# Finding the strain along [010] under uniaxial stress that gives Ti3MoCN (Imm2) a desired volume per atom

At which strain along [010] under uniaxial stress does the volume per atom of Ti3MoCN (Imm2) come to 12.625 Å³, within 0.010 Å³? We settle this by calculations with CHGNet 0.3.0 in the chgnet package. Calculations are available only at the following settings: -3, -1.5, 0, +1.5 and +3 %.

The first run, at 0 %, gives 12.694 Å³.

With the result too high, we can rely on a simple physical fact: stretching a crystal usually gives it more volume. The setting that this suggests next is -3 %, and it gives 12.546 Å³.

A straight line through the last two runs reaches the target at about -1.4 %. The nearest available setting is -1.5 %, which gives 12.619 Å³.

This is close enough to 12.625 Å³ to end the search, which took three runs in total.

To summarise the procedure, the runs are set out below in the order in which they were carried out.

| strain (%) | volume per atom (Å³) |
|---|---|
| 0 | 12.694 |
| -3 | 12.546 |
| -1.5 | 12.619 |